Which of these 9 films that contain nickel reaches a work function of 4.38 eV, within 0.02 eV? We find out by running r2SCAN in the unnamed code on one candidate after another. For reference, these are the mean nearest-neighbour distances of the candidates from earlier calculations.

| candidate | crystal structure | film | mean nearest-neighbour distance (Å) |
|---|---|---|---|
| NiSi2(311) | fluorite | 4.9 Å | 2.2839 |
| Ni9Si16Ge2(311) | – | 15 Å, Ge at the surface | 2.2895 |
| Al2Ni9Si16(311) | – | 15 Å, Al at the surface | 2.2839 |
| ZnBe6Ni(11-20) | R-3m | 3.7 Å | 2.1723 |
| Al5Co2NiIr2(110) | P2/m | 5.3 Å | 2.4159 |
| Al4CoNiRu2(100) | I4/mmm | 8.3 Å | 2.4720 |
| Ni2PtRu3(100) | Pmma | 5.6 Å | 2.5160 |
| Ni3Sn(10-10) | P6_3/mmc | 13.6 Å | 2.4986 |
| NiCuAgSn(010) | P2_1/m | 4.3 Å | 2.5535 |

Earlier results for films that contain nickel show that those with a larger mean nearest-neighbour distance mostly have a smaller work function. We use this to guide the choice.

The first candidate is Al2Ni9Si16(311), and its work function comes out as 4.79 eV.

That is too high, so next we take a crystal with a larger mean nearest-neighbour distance: NiCuAgSn(010), whose mean nearest-neighbour distance is 2.5535 Å. It gives 4.37 eV.

That does it: NiCuAgSn(010) gives 4.37 eV, within tolerance, after two runs.